### Looking through crystals of space group R-3c for a crystal with a given band gap

The task is to find, among 8 crystals of space group R-3c, a crystal with a band gap of 3.019 eV, within 0.200 eV. Each candidate is calculated in turn with MS2 in GPAW. Structural relaxation was done in a separate step with PBE, ahead of these calculations. For every candidate, the mean atomic mass is already known and listed here.

| candidate | mean atomic mass (u) |
|---|---|
| GaF3 | 32 |
| YAlO3 | 33 |
| TaAgO3 | 67 |
| Sr3MgPtO6 | 53 |
| Sr3CaPtO6 | 54 |
| In2O3 | 56 |
| AgSbO3 | 56 |
| Al2O3 | 20 |

For crystals of space group R-3c, earlier results suggest a simple guide: a higher mean atomic mass usually comes with a smaller band gap.

For YAlO3, the first candidate, we obtain 5.447 eV. We need to come down, so we try a higher mean atomic mass: Sr3MgPtO6 at 53 u, which gives 3.020 eV. This is close enough, so the search ends with this crystal after two runs.